There are 12 crystals of space group P2/m to choose from. We look for one with a formation energy of -2.205 eV/atom, within 0.090 eV/atom. The formation energy is calculated with AM05 in SIESTA, one candidate at a time.

Earlier calculations give the mean nearest-neighbour distance of every candidate. These values are listed below.

```
candidate	mean nearest-neighbour distance (Å)
Bi4P4Te3S3	2.576
ZrHfTi2N4	2.164
TaVO5	1.828
NbMo3	2.728
Bi2P2Te2S	2.686
TaPt2WTe8	2.720
Mn3CuF8	2.019
HfTi2NbN4	2.145
PdPtSe4	2.528
PdPtTe4	2.707
Mn3NiF8	2.044
NiMo3	2.594
```

We know something about crystals of space group P2/m from earlier results. Their mean nearest-neighbour distance and formation energy mostly rise together. So a candidate with a larger mean nearest-neighbour distance likely has a higher formation energy.

We start with ZrHfTi2N4. The result is -2.050 eV/atom. Too high. We move to a smaller mean nearest-neighbour distance and choose Mn3NiF8 (2.044 Å). The result is -2.192 eV/atom. This is the crystal we were looking for. The search stops here.